TiRu5W4 (P4/mmm): density against biaxial strain in the (001) plane

The workflow varies the biaxial strain in the (001) plane for TiRu5W4 (P4/mmm). It stops when the calculated density is within 0.030 g/cm³ of 14.493 g/cm³. All runs use PET-MAD-S 1.6 in UPET 0.3.1. Runs are possible only at the following settings: 0, +0.8, +1.6 and +2.4 %.

A first calculation is made at 0 %. It returns 14.547 g/cm³.

The value so far is too high. Since stretching a crystal usually lowers its density, the next setting is taken from the side this points to. That setting is +0.8 %. It gives 14.416 g/cm³.

Between 0 % and +0.8 % there is no further setting to try. The target of 14.493 g/cm³ falls between their two results, but both miss the tolerance. The best available setting is 0 %, which gives 14.547 g/cm³. A linear estimate puts the target at roughly +0.33 %.